**Finding the biaxial strain in the (0001) plane that gives Mn4CdS5 (R-3m) the wanted volume per atom**

Here the target is a volume per atom of 15.974 Å³ for Mn4CdS5 (R-3m), within 0.020 Å³, and the quantity we vary is the biaxial strain in the (0001) plane. Calculations are done with PBEsol in VASP 6.6.1. Keep in mind that calculations are available only at -0.75, 0, +0.75 and +1.5 %, so the answer has to be one of these settings.

A first run at 0 % gives 16.115 Å³. So far the result is too high. Recall that stretching a crystal usually gives it more volume. Following that, we try -0.75 % next and obtain 15.987 Å³. That is close enough to the target of 15.974 Å³, and the search ends after two runs.